Adjusting biaxial strain in the (010) plane to reach a set minimum direct gap for AlGaIn2O6 (Cm)

Search over the biaxial strain in the (010) plane for AlGaIn2O6 (Cm), target minimum direct gap 4.196 eV, tolerance 0.006 eV. Method PBE0@PBE, program GPAW 26.7.0. Before these calculations, each structure was relaxed with r2SCAN. Only the following settings are open for runs: -0.5, 0, +0.5 and +1 %.

Run 1, at 0 %, gives 4.235 eV. Above target. To find the direction, a second run at +1 %: 4.153 eV.

A linear estimate gives about +0.48 %. Run at +0.5 %, nearest possible: 4.195 eV. That meets the target 4.196 eV within tolerance. Search stopped after three runs.